### Screening crystals of space group Pmm2 that contain phosphorus by transverse speed of sound

Using PBE in VASP, we work through 10 crystals of space group Pmm2 that contain phosphorus, one at a time, in search of a transverse speed of sound of 2.70 km/s within 0.07 km/s.

For each candidate, the mean nearest-neighbour distance is already known from earlier calculations:

```
candidate     mean nearest-neighbour distance (Å)
Ga4SbAsP2                                    2.45
Ba2Li2AsP                                    2.85
AlGaIn2AsP3                                  2.46
GaInSbP                                      2.56
AlGaPN                                       2.08
Al2In2SbAsP2                                 2.51
TaWMo2P4                                     2.48
Al3InSbAs2P                                  2.48
SrCdPCl                                      2.70
MgCdPCl                                      2.50
```

Among crystals of space group Pmm2 that contain phosphorus, a larger mean nearest-neighbour distance mostly goes with a lower transverse speed of sound, according to earlier results. The search uses this to pick the next candidate.

The search starts at GaInSbP, whose transverse speed of sound is 2.40 km/s.

Since the result is too low, the next candidate has a smaller mean nearest-neighbour distance. We choose TaWMo2P4 (2.48 Å) and obtain 3.77 km/s.

From a linear estimate through the last two results, the target lies at a mean nearest-neighbour distance of about 2.54 Å. The closest remaining crystal, Al2In2SbAsP2 (2.51 Å), gives 2.73 km/s.

This crystal meets the target of 2.70 km/s, and the search stops.